Search for the biaxial strain in the (0001) plane that gives CaSi2 (R-3m) the wanted density

Here the question is at what biaxial strain in the (0001) plane the density of CaSi2 (R-3m) comes to 2.464 g/cm³ within 0.009 g/cm³, and it is answered by PBE calculations run in VASP. At -2.4, -1.2, 0, +1.2 and +2.4 %, and at no other setting, runs could be performed.

A value of 2.368 g/cm³ is obtained in the first run, at 0 %. Given that stretching a crystal usually lowers its density, and that the value so far is too low, the next setting is −1.2 %. It gives 2.414 g/cm³. Joining the last two runs by a straight line gives an estimate of about −2.5 %, and the closest setting that can be used, −2.4 %, gives 2.462 g/cm³. With this value inside the tolerance, the search is complete.